## Exercise: the volume per atom of NiSb (NiAs type) as a function of the strain along [0001] under uniaxial stress

Suppose we need NiSb (NiAs type) with a volume per atom of 16.415 Å³, within 0.010 Å³. Which strain along [0001] under uniaxial stress achieves this? Calculations with LDA in GPAW 26.7.0 will tell. Calculations are available only at the following settings: -2, -1, 0, +1 and +2 %.

A first calculation at -2 % returns 16.164 Å³.
Recall that stretching a crystal usually gives it more volume. The value so far being too low, the next run takes 0 %, and the result is 16.290 Å³.
Next, a straight line through the two latest points suggests about +2.0 %. The nearest available choice, +2 %, yields 16.418 Å³.
Here the result meets the target within the tolerance, and the search is complete after three runs.